The aim here is to find at which share of In replaced by Al the lattice parameter b of GaIn3Sb2As2 (Pmm2) comes to 8.7425 Å, within 0.0200 Å. I answer this with PBE+D3(BJ) calculations in SIESTA. Calculations can be carried out only at the following settings: 0, 33.3, 66.7 and 100 %.

I began at 66.7 % and obtained 8.5398 Å. With the result below the target and no direction yet known, I tried 33.3 % next, which gave 8.7373 Å. With this value inside the tolerance, I stopped the search after two runs in total.